# Setting the share of Ni replaced by Pd for a given maximum atomic spin moment of FeNiPt (Cm)

It is to be determined at which share of Ni replaced by Pd a maximum atomic spin moment of 3.065 μB ± 0.010 μB is obtained for FeNiPt (Cm). PBEsol calculations are run in VASP for this. All structures had been relaxed beforehand, with PBE. Runs may be carried out at 0, 25, 50, 75 and 100 %, and at no other settings.

The search is started at 0 %, where 2.902 μB results. Too low a value was returned by the first run, made at an extreme setting. This left settings on a single side, of which 25 % was taken next. It gave 2.981 μB. About 52 % is obtained as a linear estimate from the last two runs. 50 % is the nearest setting available, and 3.016 μB is found there. Linear estimation from the last two runs points to about 85 %, so 75 % is used as the nearest setting. This yields 3.064 μB. The target of 3.065 μB is reached within the tolerance. No further settings were tried.